This part looks for a crystal among 14 crystals of space group Cm whose effective electron mass is 0.43 mₑ, with a tolerance of 0.04 mₑ. Candidates are calculated one after the other with PBEsol, using VASP 6.6.1.

Earlier calculations give the band gap for every candidate, as shown in the following table.

| candidate | band gap (eV) |
|---|---|
| Zn3Cd3SeS5 | 1.2 |
| Al2GaIn2As5 | 0.5 |
| ScAlIn2O6 | 2.2 |
| Cs4P2S5 | 2.1 |
| YSc3AlInN6 | 0.8 |
| Mg4TeSeS2 | 1.9 |
| Cd6Te3SeS2 | 0.4 |
| Ge5Te3S2 | 0.4 |
| La3ScO6 | 3.5 |
| MgZrAl4N6 | 3.3 |
| LaAl2Bi5O12 | 2.5 |
| Zn2Pb3Se2S3 | 1.0 |
| Sc2In4O9 | 1.8 |
| Al2GaSb2P | 0.7 |

Among crystals of space group Cm, a larger band gap has mostly been found together with a larger effective electron mass in earlier results, so this helped decide which candidate to try next.

The first calculation is for Ge5Te3S2 and gives 0.17 mₑ. This is too low, so the next candidate has a larger band gap: YSc3AlInN6, with 0.8 eV. It gives 0.37 mₑ. The last two results give a straight line. The target lies at a band gap of about 0.9 eV. Of the candidates left, Zn2Pb3Se2S3 is closest (1.0 eV). It gives 0.41 mₑ. Since this lies within the tolerance, this crystal is the one being searched for.